The aim was a volume per atom of 23.0 Å³ for BAs (wurtzite), to within 0.5 Å³, by adjusting the share of B replaced by Ga. The calculations used PBEsol in GPAW. Please keep in mind that only 0, 33.3, 66.7, 83.3 and 100 % can be computed. Intermediate settings are not accessible.

At 83.3 %, the calculation gives 21.1 Å³. This falls short of the target. To find out which direction raises it, a second run at 33.3 % was made, giving 16.2 Å³.

That moved away from the target. Going in the opposite direction, to 100 %, gave 23.0 Å³. The result is within the tolerance, which ends the search after three runs.